Finding the biaxial strain in the (001) plane that gives RbH (rock salt) the wanted density

Our question is this: which biaxial strain in the (001) plane brings the density of RbH (rock salt) to 2.766 g/cm³, to within 0.008 g/cm³? To find out, we run calculations with MACE-MPA-0 in MACE 0.3.16. For this question, the runs are limited to -3, -2, -1 and 0 %. Other settings cannot be computed here.

The calculation at 0 % comes first and gives 2.671 g/cm³. Our result is too low, so we need to move the setting. We know that stretching a crystal usually lowers its density. That points us to -1 %, which gives 2.710 g/cm³. The linear estimate from the last two runs is about -2.4 %. The closest setting we can use is -2 %, which gives 2.750 g/cm³. We moved in the right direction, but not far enough yet. The next run is at -3 %, and it gives 2.791 g/cm³. No setting hits the target of 2.766 g/cm³. It falls between the results for -3 % and -2 %, which sit next to each other, yet both miss by more than the tolerance. The nearest result comes from -2 %: 2.750 g/cm³. Drawing a straight line between the two gives an estimate of about -2.4 %.